**Finding a crystal with the wanted ionisation energy among films that contain nitrogen**

Among 15 films that contain nitrogen, we look for an ionisation energy of 4.8 eV, within 0.1 eV. One candidate at a time, PBEsol calculations in GPAW give the ionisation energy. For each candidate, we already know the mean nearest-neighbour distance from previous calculations. The table collects these values.

| candidate | crystal structure | film | mean nearest-neighbour distance (Å) |
|---|---|---|---|
| CdGeN2(11-20) | P3m1 | 9.8 Å | 1.918 |
| AlN(001) | rock salt | 12.2 Å | 2.019 |
| Sn3N4(0001) | P6_3/m | 5.2 Å | 2.007 |
| YN(001) | rock salt | 4.9 Å | 2.242 |
| Si2CN4(100) | Aea2 | 11.0 Å | 1.486 |
| Al3AsPN(11-20) | P3m1 | 3.7 Å | 2.098 |
| InAlN2(010) | Pna2_1 | 16.6 Å | 1.936 |
| HgSnN2(11-20) | P3m1 | 7.1 Å | 2.073 |
| InB3N4(10-10) | – | 9 Å, In at the surface | 1.609 |
| ZnGeN2(11-20) | R3m | 8.0 Å | 1.856 |
| Al5P3N2(110) | – | 10 Å, N at the surface | 2.112 |
| NaGeNO(100) | Pca2_1 | 5.6 Å | 1.869 |
| InN(110) | zinc blende | 5.3 Å | 2.085 |
| ScInN2(10-10) | R-3m | 3.8 Å | 2.124 |
| Sc2InN3(110) | I4/mmm | 6.8 Å | 2.200 |

Earlier results for films that contain nitrogen suggest a rule of thumb. If the mean nearest-neighbour distance is larger, the ionisation energy is mostly lower, and this steers the search.

We begin with HgSnN2(11-20) and obtain an ionisation energy of 5.4 eV. The result is too high. Next comes Sc2InN3(110), whose mean nearest-neighbour distance is larger at 2.200 Å, and it yields 4.1 eV. A straight line through the last two results puts the target at a mean nearest-neighbour distance of about 2.132 Å. Of the crystals left, ScInN2(10-10) comes nearest, with 2.124 Å. It gives 4.4 eV. This is too low, so we move to a crystal with a smaller mean nearest-neighbour distance: InN(110), with 2.085 Å. It gives 5.2 eV. This is too high, so we move to a crystal with a larger mean nearest-neighbour distance: Al5P3N2(110), with 2.112 Å. It gives 4.8 eV. This crystal meets the target of 4.8 eV, so the search ends after five runs.